Selection among crystals that contain lead by formation energy

Among 13 crystals that contain lead, one with a formation energy of -1.689 eV/atom, within 0.080 eV/atom, was searched for by calculating candidates one by one with MACE-MPA-0 in MACE. Earlier calculations provide the volume per atom for every candidate, as given below.

```json
[
  {"candidate": "HgPb2Te3", "structure": "Immm", "volume per atom (Å³)": 33.4},
  {"candidate": "TiPbS3", "structure": "P4mm", "volume per atom (Å³)": 24.8},
  {"candidate": "HgPbSe2", "structure": "P3m1", "volume per atom (Å³)": 36.1},
  {"candidate": "Sr2SnPbO6", "structure": "P4/mmm", "volume per atom (Å³)": 14.9},
  {"candidate": "YPbPS", "structure": "P4/mmm", "volume per atom (Å³)": 24.8},
  {"candidate": "Ca2TiPbO6", "structure": "P4/mmm", "volume per atom (Å³)": 13.5},
  {"candidate": "SrHfRuPbO6", "structure": "Pmmm", "volume per atom (Å³)": 13.5},
  {"candidate": "Mg5PbSe6", "structure": "P3m1", "volume per atom (Å³)": 29.1},
  {"candidate": "Sn2PbO4", "structure": "P4_2/mbc", "volume per atom (Å³)": 18.7},
  {"candidate": "KNaLi6Pb2O8", "structure": "P1", "volume per atom (Å³)": 12.6},
  {"candidate": "Li6PbO5", "structure": "I4mm", "volume per atom (Å³)": 10.4},
  {"candidate": "ZnPbS2", "structure": "P3m1", "volume per atom (Å³)": 26.7},
  {"candidate": "Nb4ZnPbC2", "structure": "P-6m2", "volume per atom (Å³)": 15.8}
]
```

Among crystals that contain lead, a larger volume per atom has mostly gone with a higher formation energy in earlier results. The search was guided by this relation.

With Mg5PbSe6 as the first candidate, the formation energy is -1.110 eV/atom. Being too high, the value calls for a smaller volume per atom. For TiPbS3, with 24.8 Å³, the result is -0.879 eV/atom. This step, to TiPbS3, went against the rule of thumb, indicating that the volume per atom alone does not decide. The search was continued. With the value above the target, we turned to Nb4ZnPbC2, whose volume per atom is smaller at 15.8 Å³, giving -0.341 eV/atom. Contrary to expectation, Nb4ZnPbC2 brought the result further away. Other factors besides the volume per atom play a role, and the search goes on. Next, Li6PbO5 was chosen for its smaller volume per atom of 10.4 Å³, since the previous value was too high. It yields -1.746 eV/atom. No other candidates were needed, because this crystal meets the target of -1.689 eV/atom within the tolerance.